For Zn5Se2S3 (R3m), runs with PBEsol in VASP 6.6.1 were used to locate the shear strain between [11-20] and [1-100] that gives a band gap of 1.32 eV ± 0.01 eV. Results exist for the settings 0, +1.5, +3 and +4.5 % only. Intermediate settings were not computed.

The first run, at 0 %, gives 1.41 eV. The search began at the end of the range of settings. That result exceeded the target, which leaves settings in only one direction. Accordingly, +1.5 % followed, with a result of 1.37 eV. A linear estimate from the last two results places the target near +3.4 %. The closest setting, +3 %, gives 1.32 eV. As the result falls within the tolerance, the search is complete.

A complete list of the runs described above follows, arranged in the order of execution.

```
strain (%),band gap (eV)
0,1.41
1.5,1.37
3,1.32
```